This section describes a search for the biaxial strain in the (0001) plane at which the calculated density of Sb2TeSe2 (R3m) equals 6.28 g/cm³ within 0.01 g/cm³. All runs used PET-OMat-S+D3(BJ) as implemented in UPET 0.3.1. Runs are available at -2, -1, 0, +1 and +2 % and at no other settings.

Starting at 0 %, we obtain 6.25 g/cm³.
The value obtained so far is too low. Since stretching a crystal usually lowers its density, the next run was made at -2 %, which gives 6.34 g/cm³.
A straight line through the last two runs reaches the target at about -0.7 %. The nearest available setting is -1 %, which gives 6.28 g/cm³.
As this falls within the tolerance, the search stops, having taken three runs in total.

For completeness, the calculations are collected in the following table in chronological order.

```
strain (%)  density (g/cm³)
0                      6.25
-2                     6.34
-1                     6.28
```